Here 11 platinum-doped crystals are screened for a substitution energy of -0.681 eV, with a tolerance of 0.080 eV, by calculating one candidate after the other with PBE in VASP. Earlier calculations already give the change in volume per atom for every candidate, as listed here:

```
candidate,crystal structure,defect,change in volume (%)
SrCaCu2Sb2,P-3m1,"Pt-doped, cell of 24 atoms",0.7
PdPb2,I4/mcm,"Pt-doped, cell of 24 atoms",0.1
Na3CuO2,R-3c,"Pt-doped, cell of 24 atoms",2.9
Fe3Ni20B6,Fm-3m,"Pt-doped, cell of 29 atoms",2.1
Cu,fcc,"Pt-doped, cell of 27 atoms",1.4
Ni,fcc,"Pt-doped, cell of 27 atoms",2.0
CoSi,CsCl type,"Pt-doped, cell of 32 atoms",2.7
Li2TaNbO6,R3,"Pt-doped, cell of 40 atoms",2.2
AlNiCu,P3m1,"Pt-doped, cell of 27 atoms",1.5
In4CuAg,I422,"Pt-doped, cell of 24 atoms",-1.4
ZnPd,P4/mmm,"Pt-doped, cell of 32 atoms",0.1
```

Since earlier results for platinum-doped crystals show that a larger change in volume per atom mostly comes with a higher substitution energy, that relation is used to decide which candidate to try.

The search begins with Pt-doped Fe3Ni20B6, for which the substitution energy is 0.064 eV. Being too high, this calls for a candidate with a change in volume per atom that is smaller. Pt-doped AlNiCu, at 1.5 %, gives -0.761 eV. This is the one we were after, which ends the search after two runs.